# Biaxial strain in the (0001) plane needed to reach a target volume per atom in WGe3Pb3O12 (R3)

The task is to find the biaxial strain in the (0001) plane at which WGe3Pb3O12 (R3) has a volume per atom of 17.777 Å³, to within 0.050 Å³. The calculations use PET-OMat-S in UPET. For this question, results exist at -2, -1, 0, +1 and +2 % only.

A first calculation at 0 % yields 18.116 Å³. Because stretching a crystal usually gives it more volume, a result that is too high tells us which side to search on. The next run uses −2 % and gives 17.627 Å³. A straight line through the last two runs reaches the target at about −1.4 %. The nearest available setting is −1 %, which gives 17.869 Å³. The search ends without a match. Settings −2 % and −1 % sit next to each other and their results enclose 17.777 Å³, yet both fall outside the tolerance. The best available choice is −1 %, giving 17.869 Å³, and a straight line between the two results would reach the target near −1.4 %.

Each run mentioned above appears in the table below, listed in the order of execution.

| strain (%) | volume per atom (Å³) |
|---|---|
| 0 | 18.116 |
| −2 | 17.627 |
| −1 | 17.869 |